Aim: among 8 crystals of three elements, find one with an effective electron mass of 0.518 mₑ, within 0.010 mₑ. Candidates are calculated one by one with PBE in FLEUR.

The table lists the band gap of each candidate, as known from earlier calculations.

| candidate | structure | band gap (eV) |
|---|---|---|
| NaYS2 | R-3m | 2.3 |
| BaCdF4 | P4/mmm | 3.8 |
| Sr4Se3S | Pm-3m | 2.3 |
| La2CdS4 | spinel | 1.1 |
| KSbS2 | R-3m | 1.0 |
| Sr2SO | R-3m | 2.5 |
| Rb4SnS4 | P-43m | 1.9 |
| ScInN2 | C2 | 1.7 |

The choice is guided by earlier results for crystals of three elements: a larger band gap has mostly come with a larger effective electron mass.

1. First up is ScInN2, at 0.206 mₑ.
2. To go up, the next choice is BaCdF4, whose band gap of 3.8 eV is larger. It gives 0.516 mₑ.

With this result the search has found its crystal, after two runs.